# Targeting a given band gap within crystals that contain silicon

Which of 11 crystals that contain silicon has a band gap of 0.90 eV within 0.20 eV? To answer this, the band gap was calculated candidate by candidate using mBEEF in VASP.

For each candidate, the mean nearest-neighbour distance is available from earlier calculations and is given in the following table.

| candidate | mean nearest-neighbour distance (Å) |
|---|---|
| HfSiO4 (I4_1/amd) | 1.6993 |
| NiSi2 (fluorite) | 2.3214 |
| SnSiO4 (I-4) | 1.6720 |
| Si7Sn (R3m) | 2.3686 |
| SiSnAs2 (I-42d) | 2.4918 |
| CdSiAs2 (I-42d) | 2.4344 |
| MgSiAs2 (I-42d) | 2.4195 |
| SiO2 (P4_12_12) | 1.6047 |
| Hf2SiGeO8 (I-4m2) | 1.7486 |
| SiC (wurtzite) | 1.8771 |
| Si2GeC (Cm) | 2.0223 |

For crystals that contain silicon, earlier results indicate that the band gap tends to be smaller when the mean nearest-neighbour distance is larger. This was used to select the next candidate.

The first candidate is MgSiAs2, with a band gap of 1.82 eV. The result is too high. The next candidate, SiSnAs2, has a larger mean nearest-neighbour distance (2.4918 Å) and gives 0.00 eV. From a straight line through the previous two results, the target corresponds to a mean nearest-neighbour distance of about 2.4560 Å. CdSiAs2, at 2.4344 Å, is nearest among those left. Its result is 1.17 eV. The search ended without a match. From the results obtained and the selection rule, the target crystal is expected to have a mean nearest-neighbour distance between 2.4344 Å and 2.4918 Å, but none of the untried candidates falls in this interval. The closest value was obtained for CdSiAs2, at 1.17 eV.